This exercise looks for a longitudinal speed of sound of 4.69 km/s, within 0.09 km/s, among 15 crystals of space group Fd-3m. Candidates are run one after the other with MACE-MPA-0 in MACE. The mean atomic mass needs no new calculation. Its values for all candidates are:

<table>
<tr><th>candidate</th><th>mean atomic mass (u)</th></tr>
<tr><td>CsSe2O6</td><td>42.98</td></tr>
<tr><td>Ta2Zn2O7</td><td>54.97</td></tr>
<tr><td>NiIr</td><td>125.46</td></tr>
<tr><td>CdNiO2</td><td>50.78</td></tr>
<tr><td>Sn3N4</td><td>58.88</td></tr>
<tr><td>CsAlS2</td><td>56.00</td></tr>
<tr><td>Ta2Ge2O7</td><td>56.29</td></tr>
<tr><td>NaTe2O6</td><td>41.58</td></tr>
<tr><td>Cd2Bi2O7</td><td>68.62</td></tr>
<tr><td>Cd2As2O7</td><td>44.24</td></tr>
<tr><td>Sn2As2O7</td><td>45.39</td></tr>
<tr><td>Nb2Cd2O7</td><td>47.51</td></tr>
<tr><td>AuO2</td><td>76.32</td></tr>
<tr><td>Ta2Cd2O7</td><td>63.52</td></tr>
<tr><td>Si2Bi2O7</td><td>53.28</td></tr>
</table>

The search is guided by earlier results for crystals of space group Fd-3m: where the mean atomic mass is higher, the longitudinal speed of sound is mostly lower.

The search begins with NaTe2O6, which gives 5.89 km/s.

The value is too high. Cd2Bi2O7, with a higher mean atomic mass of 68.62 u, comes next and gives 4.70 km/s.

This crystal meets the target of 4.69 km/s, and the search stops here.